Target: a mean nearest-neighbour distance of 2.6533 Å (tolerance 0.0020 Å) for AlIn3AsP3 (Amm2), adjusted through the pressure. Method: PBE, SIESTA 5.4.2. Within this data set, the setting takes the values 0, 1, 2 and 3 GPa only.

The first run, at 0 GPa, gives 2.6687 Å. The result is too high. The side of the next step is fixed by the fact that pressure usually brings the atoms closer together, and the run at 1 GPa gave 2.6583 Å. The value approached the target but did not reach it. The next run, at 2 GPa, yields 2.6487 Å. Neither 1 GPa nor 2 GPa, which are neighbouring settings, gives a result within the tolerance of the target, although the target of 2.6533 Å lies between their results. The closer of the two is 2 GPa, at 2.6487 Å. The target would be reached at about 1.5 GPa on a straight line between them.

The runs are collected below in the order in which they were made.

```
pressure (GPa)  mean nearest-neighbour distance (Å)
0                                            2.6687
1                                            2.6583
2                                            2.6487
```